We look for a crystal among 11 crystals of three elements whose Young's modulus is 117 GPa, to within 4 GPa. Each candidate is calculated in turn with r2SCAN+rVV10, using VASP. For each candidate, the volume per atom is already known from previous calculations. The values are:

| candidate | volume per atom (Å³) |
|---|---|
| W3MoSe8 (P-6m2) | 20.77 |
| W3MoO8 (P-6m2) | 11.36 |
| MoSeS (P-3m1) | 19.35 |
| SiSnC2 (P-6m2) | 17.03 |
| LaOF (half-Heusler) | 15.60 |
| As2Te2Se (R-3m) | 26.72 |
| Ga3As2P (I-4m2) | 21.69 |
| GaIn3As4 (Pmm2) | 26.69 |
| ZrGeO4 (I-4m2) | 12.41 |
| Ge3SnO6 (R3) | 14.15 |
| HfGeN2 (R-3m) | 12.61 |

Since earlier results for crystals of three elements show that a larger volume per atom mostly goes with a lower Young's modulus, the volume per atom serves as a guide in this search.

Starting with As2Te2Se, we obtain a Young's modulus of 57 GPa. Since the value is too low, the next candidate is W3MoSe8, with a smaller volume per atom of 20.77 Å³. Its result is 89 GPa. Following a straight line through the last two results, the target should lie near a volume per atom of 15.56 Å³. The closest remaining candidate, LaOF at 15.60 Å³, gives 145 GPa. A straight line through the last two results places the target at a volume per atom of about 18.18 Å³. The closest remaining candidate is SiSnC2 (17.03 Å³), which gives 100 GPa. The search ends here without a match. Based on the results so far and the rule that guided the search, the wanted crystal should have a volume per atom between 15.60 Å³ and 17.03 Å³, but none of the untried candidates falls in that range. The closest result came from SiSnC2, at 100 GPa.